This search looks for the thickness of a film with (11-20) faces that gives Mg3HgTe2S2 (P3m1) a minimum direct gap of 2.07 eV, within 0.06 eV. All runs use WC in GPAW 26.7.0. The crystal structures had been relaxed with PBEsol before these calculations. The available settings are 4.3, 6.5, 8.6 and 10.8 Å, and no others can be run.

The first run, at 10.8 Å, gives 1.52 eV.
The first run already used the setting at one end of the range, and the result came out too low. That leaves only the settings on one side, so the next run uses 8.6 Å, which gives 1.84 eV.
Right direction, but still short of the target. We continue to 6.5 Å and get 2.07 eV.
That lands within the tolerance, so we are done after three runs.

Here are all the runs described above, in the order we did them:

\begin{tabular}{lr}
\hline
thickness (Å) & minimum direct gap (eV) \\
\hline
10.8 & 1.52 \\
8.6 & 1.84 \\
6.5 & 2.07 \\
\hline
\end{tabular}